Among 10 crystals of space group P3m1, we want one whose bulk modulus comes to 91 GPa, within 6 GPa. Calculations run one candidate at a time with SevenNet-l3i5 in SevenNet 0.13.0.

Below is the mean nearest-neighbour distance of each candidate, as found in earlier calculations.

```
candidate    mean nearest-neighbour distance (Å)
In2CO                                     2.1939
TaNbSi3C5                                 1.9514
AlGaIn2N4                                 1.9962
AlGaInN3                                  1.9617
GaAlN2                                    1.9223
AlGa3In2P6                                2.4095
TaVMoC3                                   2.1472
Si5Sn7                                    2.6277
MgZnCdSe3                                 2.5616
Ti3Nb3Al2C4                               2.2700
```

Past results for crystals of space group P3m1 point the way: a larger mean nearest-neighbour distance has mostly come with a lower bulk modulus, and the choice follows from that.

Our first calculation is for TaVMoC3 and gives 306 GPa. The result is too high, so the next mean nearest-neighbour distance should be larger. Si5Sn7 has 2.6277 Å. It gives 53 GPa. A linear estimate based on the last two results gives a mean nearest-neighbour distance of roughly 2.5555 Å. Among those left, MgZnCdSe3 is closest at 2.5616 Å. Its result is 47 GPa. The result for MgZnCdSe3 moved away from the target, against the rule of thumb, so the mean nearest-neighbour distance is clearly not all that counts. We carry on with the search. With the result too low, the search turns to a smaller mean nearest-neighbour distance. AlGa3In2P6, with 2.4095 Å, gives 63 GPa. From a straight line through the last two results, the target lies at a mean nearest-neighbour distance of about 2.1433 Å. The best match left is In2CO, with 2.1939 Å, and it gives 94 GPa. This crystal meets the requirement, which finishes the search after five runs.